A crystal is sought among 10 crystals of space group I-42d that contain nitrogen whose minimum direct gap lies within 0.080 eV of 2.538 eV. The candidates are calculated in turn with LDA, run in VASP 6.6.1. For each candidate, the table lists the formation energy obtained in earlier calculations.

| candidate | formation energy (eV/atom) |
|---|---|
| BeSiN2 | -1.5733 |
| CuPN2 | -0.4966 |
| InAlN2 | -0.9445 |
| BePbN2 | -0.1519 |
| CaTiN2 | -1.6566 |
| MgSiN2 | -1.4944 |
| MgTiN2 | -1.5165 |
| BeGeN2 | -0.9230 |
| TiZnN2 | -1.1233 |
| TiCdN2 | -0.9123 |

For crystals of space group I-42d that contain nitrogen, earlier results suggest that a higher formation energy usually comes with a smaller minimum direct gap, so the choice follows that trend. The calculation for CuPN2, the first candidate, gives a minimum direct gap of 2.095 eV. The result is below the target. The next candidate should have a lower formation energy, and TiCdN2 (formation energy -0.9123 eV/atom) gives 2.532 eV. Its result lies within the tolerance, so this is the crystal that was looked for.